The task is to identify, among 11 crystals that contain indium, a crystal whose band gap equals 3.3 eV within 0.1 eV. Calculations are performed with r2SCAN in GPAW 26.7.0 for one candidate at a time. The crystal structures were taken from an earlier relaxation with PBEsol.

For every candidate the mean atomic mass is known in advance, and it is given in the table below.

```
candidate,mean atomic mass (u)
InAgI2 (I4/mcm),119
InBi (R-3m),162
In3NiPd (P3m1),102
AlGa2InO6 (R3),38
Al2In2As3P (Amm2),67
GaIn2AsP2 (Cc),73
ScInN2 (P-3m1),47
Al2GaInSb2As2 (Pm),79
YAl2InO6 (P-3m1),35
AlGaIn2Sb4 (Pmm2),102
GaIn3N4 (Pm),59
```

The choice of candidate follows a trend seen in earlier results for crystals that contain indium: where the mean atomic mass is higher, the band gap is mostly smaller.

As the first candidate we take InBi. Its band gap comes out at 0.0 eV. The result is below the target, so we continue with GaIn3N4, a candidate with a lower mean atomic mass (59 u), and obtain 0.4 eV. Because the last result is too low, we move to YAl2InO6, whose mean atomic mass of 35 u is lower. The calculation yields 3.3 eV. After three runs, YAl2InO6 is found to meet the target of 3.3 eV, with a value of 3.3 eV.